## Targeting a prescribed volume per atom of Te (P3_121) via the biaxial strain in the (0001) plane

For Te (P3_121), the biaxial strain in the (0001) plane required for a volume per atom of 34.220 Å³ within 0.100 Å³ is located by successive PBE runs in the unnamed plane-wave code. Calculations are available only at the following settings: -2, -1, 0, +1 and +2 %.

The first setting, 0 %, yields 35.117 Å³. The current value is too high. Since stretching a crystal usually gives it more volume, the next run uses -2 % and gives 34.152 Å³. The target of 34.220 Å³ is thus reached within tolerance after two runs. An interpolated value of about -1.86 % corresponds to exactly 34.220 Å³.